My goal was a volume per atom of 28.09 Å³ for InAs (zinc blende), within 0.03 Å³, by adjusting the biaxial strain in the (110) plane. I did the calculations in VASP 6.6.1 at the PBEsol level. Of all the settings, only -1.5, -1, -0.5 and 0 % are open to me for runs.

I began with 0 %, which gave 28.26 Å³. The value so far was too high. Since stretching a crystal usually gives it more volume, I knew which side to go to, and the next run at -1 % gave 27.91 Å³. The last two runs, joined by a straight line, point to about -0.49 %. I went with -0.5 %, the closest I could do, which gave 28.08 Å³. This is close enough to 28.09 Å³, and the search ended with that run.